This search asks which share of In replaced by Al gives In2AsP (Pm) a density of 3.5 g/cm³, with a tolerance of 0.1 g/cm³. The answer comes from a series of calculations with PBEsol in the unnamed plane-wave code. Only 0, 16.7, 50, 83.3 and 100 % are available as settings for the runs, and any answer must be chosen from among them.

At 50 %, the starting point of the search, the result is 4.3 g/cm³.

That lies above the target, and one run alone cannot tell us the direction. A second run at 100 % gives 3.1 g/cm³.

A linear estimate from the last two runs points to roughly 83 %. The nearest setting we can use is 83.3 %, which gives 3.5 g/cm³.

The result lies within the tolerance, which means the search is finished. Reaching 3.5 g/cm³ took three runs.